Candidates for a target elastic constant C44 among crystals that contain aluminium

Sought: a crystal, out of 13 crystals that contain aluminium, whose elastic constant C44 is within 4.00 GPa of 125.81 GPa. Method: PET-OMat-S. Program: UPET 0.3.1. One candidate per run.

The candidates and their formation energy, taken from earlier calculations:

```
candidate   structure  formation energy (eV/atom)
Ti2AlNi2Sb        R3m                      -0.572
Ta5AlC6         P-3m1                      -0.480
Al2CoCu3         R-3m                       0.196
Al3CoCu2       P4/mmm                      -0.343
YAlN2           P-6m2                      -1.123
LiAlSe2           R3m                      -0.979
AlNiPt           I4mm                      -0.641
AlGa5Sb3P3         R3                      -0.202
YScAl2N4          R3m                      -1.389
AlIn2Sb2N        P3m1                       0.057
AlGa2As3           R3                      -0.377
Al2InAs3         P3m1                      -0.373
Al2Co5Pt         R-3m                      -0.247
```

Among crystals that contain aluminium, a higher formation energy mostly goes with a lower elastic constant C44, according to earlier results. The choice of the next candidate follows this trend.

Run 1: Al2Co5Pt, elastic constant C44 46.32 GPa. This is too low, so a crystal with a lower formation energy is next: LiAlSe2, with a formation energy of -0.979 eV/atom. It gives 11.46 GPa. The result for LiAlSe2 moved away from the target, against the rule of thumb. The formation energy is therefore not all that counts. The search continues. Since the result falls short of the target, the search turns to YScAl2N4, whose formation energy is lower, at -1.389 eV/atom. Its result is 125.38 GPa. This is within the tolerance of the target, so this crystal is the one sought.